I looked for the strain along [111] under uniaxial stress at which the volume per atom of Cr2CuSe4 (spinel) reaches 19.904 Å³, within 0.007 Å³, by calculating it with PET-OMat-S in UPET. Only -2.25, -1.5, -0.75 and 0 % can be used as settings.

A first run at 0 % results in 20.052 Å³. At this point the result was too high. It is known that stretching a crystal usually gives it more volume, so the next run used -0.75 % and gave 20.006 Å³. Drawing a straight line through the two most recent results puts the target at roughly -2.41 %. The nearest setting I can use is -2.25 %. It gives 19.906 Å³. This is within the tolerance of the target, so I stopped the search here.